Minimum direct gap of crystals that contain nitrogen: locating a target value

Problem: which of 10 crystals that contain nitrogen has a minimum direct gap of 1.99 eV, within 0.07 eV? The minimum direct gap is calculated with PBEsol in VASP 6.6.1, one candidate at a time.

For each candidate, the mean nearest-neighbour distance is already available from previous calculations:

```
candidate	structure	mean nearest-neighbour distance (Å)
Al5C3N	P6_3/mmc	1.96
GeCN2O	P2_1	1.51
Al3GaAs2N2	P-4m2	2.15
ScGaN2	I4_1/amd	2.07
HfW2SnN4O4	Cm	1.93
Zr3SiGe2N8	Pm	1.88
HfSiGeN4	I2_12_12_1	1.81
KNO3	R3m	1.57
MgAlNO	Pmc2_1	1.89
Y2Sc2Al3N7	Cm	2.03
```

In earlier results for crystals that contain nitrogen, the mean nearest-neighbour distance and the minimum direct gap mostly move in opposite directions: a larger mean nearest-neighbour distance, a smaller minimum direct gap. This trend guides the search among the candidates.

HfW2SnN4O4 is calculated first and gives 1.70 eV.

The last result is too low, so the next candidate has a smaller mean nearest-neighbour distance: Zr3SiGe2N8, with 1.88 Å. It gives 1.99 eV.

The tolerance is met, and the search ends with this crystal.